## Adjustment of pressure to obtain a given change in volume per atom in Zr3WMo2N6 (P3m1)

The aim is to find the pressure for which Zr3WMo2N6 (P3m1) has a change in volume per atom of -3.487 %, to within 0.200 %. Calculations with PET-MAD-S 1.6, carried out in UPET 0.3.1, serve this purpose. For this purpose, computations are limited to the values 5, 10, 15 and 20 GPa.

The starting point is 15 GPa, which gives -5.196 %. This value is too low, and a single run does not indicate in which direction to proceed. A second run is therefore made at 5 GPa, giving -1.853 %. The last two runs, joined by a straight line, indicate the target at roughly 9.9 GPa. The closest setting that can be used is 10 GPa, where the result is -3.583 %. The value falls within the accepted tolerance, which brings the search to an end after three runs.

The table that follows lists each run in the order in which it was made.

```
pressure (GPa)  change in volume (%)
15                            -5.196
5                             -1.853
10                            -3.583
```